## Crystals that contain germanium selected by their minimum direct gap

One by one, 11 crystals that contain germanium are calculated with G0W0@PBE in VASP, with the goal of finding a minimum direct gap of 1.493 eV within 0.100 eV. The structures used here had previously been relaxed with r2SCAN. Each candidate's mean atomic mass, known beforehand, appears in the table below.

```
candidate     structure  mean atomic mass (u)
Si3Ge5               Cm                 55.93
GeC                P3m1                 42.32
SiGe               P3m1                 50.36
Ge3PbO8            C2/m                 46.09
Cd2SiGeO6            R3                 42.15
Ca2Ge      antifluorite                 50.93
ZrSi2GeO8           P-1                 29.00
Si2Ge              Imm2                 42.93
Zr3GeO8            Amm2                 39.52
Si7Ge             I-42m                 33.65
TiGeO4             Cmmm                 30.75
```

For crystals that contain germanium, earlier results indicate that the minimum direct gap is mostly smaller where the mean atomic mass is higher. This relation helps in choosing which candidate to try.

The first candidate is TiGeO4, and its minimum direct gap comes out as 2.842 eV. Being above the target, this result leads us to Zr3GeO8, which has a higher mean atomic mass of 39.52 u. The calculation returns 4.339 eV. Against the guiding tendency, Zr3GeO8 ends up further from the target, a reminder that the mean atomic mass is not all that counts. We carry on. Being above the target, this result leads us to Si3Ge5, which has a higher mean atomic mass of 55.93 u. The calculation returns 0.745 eV. Fitting a straight line to the last two results places the target at a mean atomic mass of about 52.51 u. Among those left, Ca2Ge with 50.93 u comes closest, and the calculation returns 1.213 eV. From a linear estimate based on the last two results, the target should lie at a mean atomic mass near 47.94 u. The nearest remaining candidate, Ge3PbO8 at 46.09 u, gives 1.504 eV. The search thus ends with this crystal, which matches the target of 1.493 eV within the tolerance. In total it took five runs.